For GeSnBi4Te8 (single layer), we want the biaxial strain in its plane that gives a band gap of 0.677 eV within 0.010 eV. Calculations with r2SCAN in VASP settle this. Runs are possible only at the following settings: 0, +1.2, +2.4 and +3.6 %.

The first run, at 0 %, gives 0.879 eV. Starting from an extreme setting gave a value that is too high. That leaves settings on one side only, and the next run, with +1.2 %, gives 0.797 eV.

From the last two runs, a linear estimate places the target at about +3.0 %. At +2.4 %, the nearest available setting, we obtain 0.719 eV. A linear estimate from the last two runs puts the target near +3.0 %. We run at +3.6 %, the closest setting available, and get 0.647 eV. There is no setting that works here. The target of 0.677 eV falls between the results for +2.4 % and +3.6 %, two neighbouring settings, and both miss it by more than the tolerance. +3.6 % is nearer, at 0.647 eV. A straight-line estimate gives about +3.1 %.

Here is the full list of runs, kept in the order in which they were made.

| strain (%) | band gap (eV) |
|---|---|
| 0 | 0.879 |
| 1.2 | 0.797 |
| 2.4 | 0.719 |
| 3.6 | 0.647 |